### In-plane stress of HfN (NiAs type) as a function of biaxial strain in the (0001) plane

We want to know the biaxial strain in the (0001) plane at which HfN (NiAs type) has an in-plane stress of 5.97 GPa, to within 0.70 GPa. The runs below were done with PBEsol in Quantum ESPRESSO 7.5. Calculations are available only at the following settings: -1, -0.5, +0.5 and +1 %.

The first run, at -0.5 %, gives -3.30 GPa. At this point the result is too low. It is known that more stretching needs more tensile stress. The search therefore continues with +1 %, and the value becomes 6.40 GPa. This meets the target within the tolerance. In total the search took two runs.